Among 8 crystals of space group P3m1 that contain selenium, we look for a Young's modulus of 35.09 GPa within 0.30 GPa, computing each candidate with PBEsol in VASP. For each candidate, the mean nearest-neighbour distance is known from earlier calculations. The table lists these values.

```
candidate    mean nearest-neighbour distance (Å)
Hg4Te3Se                                    2.76
MgCdTeSe                                    2.64
Hg2SeS                                      2.58
BeCd5Te4Se2                                 2.64
MgCd3TeSe3                                  2.64
Mg3Se2S                                     2.51
Be3CdSeS3                                   2.14
MgCd2Se3                                    2.60
```

Among crystals of space group P3m1 that contain selenium, a larger mean nearest-neighbour distance has mostly gone together with a lower Young's modulus in earlier results, and the search makes use of this.

The search opens with MgCd2Se3. Its Young's modulus is 41.39 GPa. To lower the result, we pick MgCdTeSe, whose mean nearest-neighbour distance is larger at 2.64 Å. The calculation gives 35.12 GPa. This crystal is the one the search looks for, and the search ends after two runs.